### The minimum direct gap of GaInS2 (P-6m2) as a function of strain along [1-100] under uniaxial stress

The question for GaInS2 (P-6m2) is which strain along [1-100] under uniaxial stress puts its minimum direct gap at 1.09 eV, allowing 0.01 eV either way. We find out with PBE+D3(BJ) calculations in VASP. The settings available for the runs were -2.25, -1.5, -0.75 and 0 %, and no others.

Our first run is at -2.25 %, and it comes out at 1.18 eV. Because the starting setting was already at the edge of the range, a result that is too high leaves the search with only one direction to move in. Trying -1.5 % next gives 1.14 eV. Going by a straight line through the last two runs, the target lies at about -0.56 %. So the next run is at -0.75 %, the nearest possible setting, which gives 1.09 eV. Since the result now agrees with the target within the tolerance, no further runs are needed.